We looked for a crystal among 12 crystals of space group I-4 whose band gap is 7.41 eV, with a tolerance of 0.20 eV. Each candidate was calculated in turn with mBJ in VASP 6.6.1. The geometries were relaxed first, using PBEsol, and then kept fixed for these calculations. Here is the mean atomic mass of each candidate, which is known before the search starts.

```json
[
  {"candidate": "Zr2HfGeO8", "mean atomic mass (u)": 46.80},
  {"candidate": "ZrHfGe2O8", "mean atomic mass (u)": 45.25},
  {"candidate": "SiSnS4", "mean atomic mass (u)": 45.84},
  {"candidate": "BAsO4", "mean atomic mass (u)": 24.95},
  {"candidate": "BeSO4", "mean atomic mass (u)": 17.51},
  {"candidate": "Zn4SiGeO8", "mean atomic mass (u)": 35.02},
  {"candidate": "ZrTi2SnO8", "mean atomic mass (u)": 36.14},
  {"candidate": "Al2AsPO8", "mean atomic mass (u)": 23.99},
  {"candidate": "AlGaCdS4", "mean atomic mass (u)": 48.19},
  {"candidate": "Zr2HfTiO8", "mean atomic mass (u)": 44.73},
  {"candidate": "GaIn2BAs4", "mean atomic mass (u)": 76.23},
  {"candidate": "Mg2SiSnN4", "mean atomic mass (u)": 31.43}
]
```

Among crystals of space group I-4, earlier results show that a smaller band gap is mostly found where the mean atomic mass is higher. This guided our choice. We started with BAsO4, which gives 6.75 eV. This is too low, so next we tried a crystal with a lower mean atomic mass: BeSO4, whose mean atomic mass is 17.51 u. It gives 10.24 eV. From a straight line through the last two results, the target lies at a mean atomic mass of about 23.54 u. The nearest candidate left is Al2AsPO8, with 23.99 u, giving 7.30 eV. That is close enough, so this is the one.